# Tuning the minimum direct gap of AlBAsN (R3m) by strain along [0001] under uniaxial stress

The aim is to find the strain along [0001] under uniaxial stress at which AlBAsN (R3m) has a minimum direct gap of 1.648 eV, within 0.020 eV. Method: HSE06 in VASP. Structures had been relaxed with PBEsol before these calculations. The available settings are -3, -2, -1 and 0 %, and no others can be run.

At 0 % the result is 1.503 eV. Starting at the extreme setting left a value that is too low. Every remaining setting lies on one side. The next run uses -1 % and gives 1.596 eV. A straight line through the two latest runs points to about -1.6 %. The run at -2 %, closest to it, gives 1.678 eV. No available setting reaches 1.648 eV within the tolerance. The results for -2 % and -1 %, which are neighbours, enclose it. Of these, -2 % is closer, giving 1.678 eV. Drawing a straight line between them, the target is met near -1.6 %.